Searching crystals of space group P4/mmm that contain carbon for a target shear modulus

The aim is to find, among 8 crystals of space group P4/mmm that contain carbon, a crystal with a shear modulus of 67.12 GPa, accepted within 2.00 GPa. Each candidate is calculated separately with PBEsol, using VASP. For each candidate, the formation energy is already known from previous calculations and is listed below.

\begin{tabular}{lr}
\hline
candidate & formation energy (eV/atom) \\
\hline
HfMoC2 & -0.4617 \\
HfWC2 & -0.4514 \\
TiTa3C4 & -0.7683 \\
MgGaHC & 0.3904 \\
TiMoC2 & -0.5080 \\
Ta3NbC4 & -0.6660 \\
HfCrC2 & -0.2252 \\
NbAlC2 & -0.0809 \\
\hline
\end{tabular}

In earlier results for crystals of space group P4/mmm that contain carbon, the shear modulus mostly falls as the formation energy rises, so that a higher formation energy goes with a lower shear modulus. The candidates are chosen accordingly.

The first calculation is for TiTa3C4. Its shear modulus comes out as 224.93 GPa. Since the value is too high, a candidate with a higher formation energy is chosen next. This is MgGaHC, whose formation energy is 0.3904 eV/atom, and its result is 68.15 GPa. The search is complete after two runs, because this crystal matches the target within the tolerance.